Finding the pressure that gives LuNbO4 (P-4m2) a desired volume per atom

At which pressure does the volume per atom of LuNbO4 (P-4m2) come to 10.681 Å³, within a tolerance of 0.040 Å³? To answer this, a series of PET-MAD-S 1.6+D3(BJ) calculations was run in UPET. Calculations are available only at 0, 5, 15 and 20 GPa, so the answer can be given only in terms of these settings.

The search begins at 0 GPa, where the calculation yields 10.923 Å³. The value obtained so far is too high, and since pressure lowers the volume per atom, the next run was placed at 15 GPa, which gave 10.219 Å³. Drawing a straight line through the two most recent runs places the target at roughly 5.2 GPa, so the next run is made at the nearest available setting, 5 GPa, and gives 10.653 Å³. The result is thus within the tolerance, which concludes the search after three runs.